Finding the biaxial strain in its plane that gives HfSnSe4 (single layer) a chosen work function

What biaxial strain in its plane gives HfSnSe4 (single layer) a work function of 5.866 eV, within 0.010 eV? PBEsol calculations in GPAW provide the answer. Calculations are available only at -1, -0.5, 0, +0.5 and +1 %.

The first result, at +0.5 %, is 5.825 eV. This is too low, and one run does not show which way to go, so a second run follows at -0.5 %. It gives 5.731 eV.

A straight line through the last two runs reaches the target at about +0.94 %. The nearest available setting, +1 %, gives 5.871 eV. This is within the tolerance, so the search ends after three runs.

The table below lists all runs in the order in which they were made.

| strain (%) | work function (eV) |
|---|---|
| 0.5 | 5.825 |
| -0.5 | 5.731 |
| 1 | 5.871 |